The aim is to find, among 11 crystals of space group I-42d, one with a maximum zone-centre phonon frequency without LO shift of 248.40 cm⁻¹ (tolerance 20.00 cm⁻¹). Each candidate is calculated in turn with PBEsol in VASP. Earlier calculations give the bulk modulus of each candidate:

```
candidate  bulk modulus (GPa)
Al2TeC                   94.2
CuBSe2                  101.0
ZnSnAs2                  61.1
GaAlP2                   85.9
AlAgSe2                  62.1
B2TeC                   173.8
AgGaS2                   72.6
BeSnP2                   78.2
CuBS2                   127.6
GaAlAs2                  70.9
ZnGeAs2                  68.4
```

Earlier results show that, for crystals of space group I-42d, the maximum zone-centre phonon frequency without LO shift is mostly higher when the bulk modulus is higher. This guides which candidate comes next.

1. The first candidate is B2TeC, with a maximum zone-centre phonon frequency without LO shift of 872.30 cm⁻¹.
2. Above the target, hence GaAlAs2 next, whose bulk modulus of 70.9 GPa is lower. Result: 357.73 cm⁻¹.
3. Too high. Next is ZnSnAs2, with the lower bulk modulus of 61.1 GPa, giving 238.90 cm⁻¹.

That is within tolerance. This crystal is the one looked for, and the search ends.